# On the share of W replaced by Nb required for a given lattice parameter b of W2Te3S (single layer)

The task is to find the share of W replaced by Nb at which the lattice parameter b of W2Te3S (single layer) reaches 12.2662 Å, within 0.0300 Å. This is answered by calculations with r2SCAN in VASP. The settings for which runs can be made are limited to 0, 25, 50, 75 and 100 %. Values between or beyond these cannot be calculated.

The initial calculation at 0 % yields 11.9669 Å. The first run, at the extreme setting, gave a value that was too low, which leaves only one direction open. The run at 25 % comes next and yields 12.0765 Å. The straight line through the two most recent results meets the target at roughly 68 %. At 75 %, the nearest setting available, the result is 12.4041 Å. Taking the last two runs and assuming a straight line, the target is expected near 54 %. The nearest possible setting is 50 %, and it gives 12.2658 Å. This is within the tolerance, and the search ends here.